**Which of the films with (110) faces that contain oxygen meets a set ionisation energy**

The aim was to find which of 8 films with (110) faces that contain oxygen had an ionisation energy of 7.9 eV, within 0.1 eV. The ionisation energy was calculated for one candidate at a time with HSE06 in VASP. Structure relaxation had been done earlier with PBE.

Earlier calculations had already given the band gap for every candidate. These values are shown in the table.

| candidate | crystal structure | film | band gap (eV) |
|---|---|---|---|
| HfSiO4(110) | F-43m | 11.7 Å | 1.891 |
| SiO2(110) | C222_1 | 4.4 Å | 7.270 |
| Mg5Zn2O7(110) | – | 10 Å, Zn at the surface | 2.649 |
| TiSnO4(110) | I4_1md | 9.5 Å | 3.864 |
| In2Ge2O7(110) | C2/m | 10.6 Å | 3.160 |
| Na2HgO2(110) | – | 7 Å, Hg at the surface | 3.394 |
| MgZnO2(110) | P4/mmm | 8.6 Å | 2.788 |
| Ge2N2O(110) | Imm2 | 11.8 Å | 2.978 |

Earlier data on films with (110) faces that contain oxygen linked a larger band gap with a higher ionisation energy in most cases. This relation, limited to films with (110) faces that contain oxygen, directed the search. Candidate 1, In2Ge2O7(110), gave an ionisation energy of 8.6 eV. The result lay above the target. The next candidate, Mg5Zn2O7(110), had a smaller band gap (2.649 eV) and gave 6.7 eV. From the last two points, a straight line gave about 2.972 eV for the band gap at the target. Ge2N2O(110), with 2.978 eV, was nearest among those left and gave 7.7 eV. The search, aimed at 7.9 eV, stopped with no candidate left to try in the indicated range. The data collected and the rule guiding the search put the band gap of the wanted crystal between 2.978 eV and 3.160 eV. The closest value obtained was 7.7 eV, for Ge2N2O(110).